Which share of F replaced by H gives MgZnF4 (P-42_1m) the wanted formation energy

Question: at which share of F replaced by H does the formation energy of MgZnF4 (P-42_1m) reach −0.633 eV/atom, within 0.100 eV/atom? Calculations with PBE in VASP answer it. Runs are available only at 0, 12.5, 62.5, 75 and 100 %.

Starting at 12.5 % gives −2.576 eV/atom. Too low. A second run at 75 % shows which way to go. It gives −0.693 eV/atom. This is within the tolerance. The search ends.